Here is a search problem. For ZrRe2 (P6_3/mmc), at which share of Zr replaced by Ti does the formation energy come to −0.3702 eV/atom within 0.0080 eV/atom? The runs use r2SCAN in the unnamed code. The available settings are limited to 0, 25, 50, 75 and 100 %.

Run one is at 100 % and yields −0.2551 eV/atom.
We began at one end of the range and got a value above the target. The search can only continue in one direction now. Trying 75 % gives −0.2910 eV/atom.
From the last two results, a straight line suggests about 20 %. So we try 25 %, the nearest available setting. The result is −0.3713 eV/atom.
This meets the target of −0.3702 eV/atom within the tolerance, which took three runs in all.